**Pressure as a means to set the mean nearest-neighbour distance of ZrPbSeO2 (P4/mmm)**

For ZrPbSeO2 (P4/mmm), the mean nearest-neighbour distance is to reach 2.326 Å, within 0.003 Å. The pressure needed for this is found with PBEsol calculations in Quantum ESPRESSO 7.5. The available runs are limited to 0, 2.5, 5, 7.5 and 10 GPa.

The first setting is 0 GPa. It gives 2.369 Å. So far the value is too high. It is known that pressure usually brings the atoms closer together. The search therefore moves to 2.5 GPa, which gives 2.353 Å. A straight line through the last two points crosses the target at about 6.7 GPa. The run at 7.5 GPa, the nearest setting, gives 2.325 Å. At 7.5 GPa, the value is 2.325 Å. This meets the target.